For CaTe (rock salt), the task is to locate the pressure that gives a lattice parameter a of 6.1853 Å, with a tolerance of 0.0030 Å. The runs are done with LDA in CP2K. We cannot choose the setting freely, because runs are possible only at 0, 0.5, 1 and 1.5 GPa.

A first calculation at 0 GPa yields 6.2295 Å. Our current result is too high. We know from physics that pressure usually shortens the lattice parameters. This points to 1 GPa as the next setting, and the calculation gives 6.1853 Å. This result is close enough to the target of 6.1853 Å, and the search stops after two runs.